Calculations with r2SCAN in the unnamed plane-wave code are used to determine the biaxial strain in the (010) plane at which the volume per atom of SrNb2C2 (P2/m) equals 17.84 Å³, within 0.05 Å³. The settings at which a calculation may be performed are restricted to -2, -1, 0, +1 and +2 %.

The first run, at 0 %, gives 17.60 Å³. The next setting is fixed by the observation that stretching a crystal usually gives it more volume. As the present value is too low, the run is made at +1 %. It gives 17.85 Å³.

The target of 17.84 Å³ is thus met within the tolerance, and the search is complete after two runs. By interpolation between the runs, a value of exactly 17.84 Å³ is estimated at approximately +0.96 %.